Among 11 films that contain titanium, one with a density of states near the Fermi level of 0.39 states/eV per atom is sought. The tolerance is 0.02 states/eV per atom. Candidates are calculated one after the other with PBEsol in Quantum ESPRESSO 7.5. Earlier calculations supply the mean nearest-neighbour distance. The table gives it for every candidate.

\begin{tabular}{lrrr}
\hline
candidate & crystal structure & film & mean nearest-neighbour distance (Å) \\
\hline
TiNiSi2(100) & Pmn2\_1 & 9.5 Å & 2.38 \\
TiTaSi4(010) & Amm2 & 3.5 Å & 2.47 \\
Ti4CuSi3(001) & – & 10 Å, Cu at the surface & 2.44 \\
TiAu4(100) & I4/m & 12.9 Å & 2.76 \\
Ti4VN5(001) & Immm & 14.8 Å & 2.04 \\
Ti2Pt2Si3Ge(010) & – & 11 Å, Ge at the surface & 2.51 \\
TiRu(110) & – & 9 Å, Ti at the surface & 2.57 \\
HfTiN2(100) & C2/m & 9.3 Å & 2.08 \\
HfTi4N5(001) & Immm & 22.7 Å & 2.08 \\
Ti4CN3(010) & C2/m & 7.5 Å & 2.02 \\
Ti2CN(100) & Pmmn & 4.5 Å & 2.06 \\
\hline
\end{tabular}

Among films that contain titanium, a larger mean nearest-neighbour distance mostly goes with a higher density of states near the Fermi level. Earlier results show this. The choice of candidate follows from it.

First candidate: TiAu4(100). The calculation gives 0.53 states/eV per atom.

This lies above the target. The search moves to a smaller mean nearest-neighbour distance. The candidate is TiRu(110) (2.57 Å), and it gives 0.70 states/eV per atom.

Against the rule of thumb, TiRu(110) moved the value away from the target. The mean nearest-neighbour distance does not settle everything. The search carries on. Since the result is above the target, we look for a smaller mean nearest-neighbour distance. HfTiN2(100), at 2.08 Å, gives 0.39 states/eV per atom.

It matches the target of 0.39 states/eV per atom. The search stops after three runs.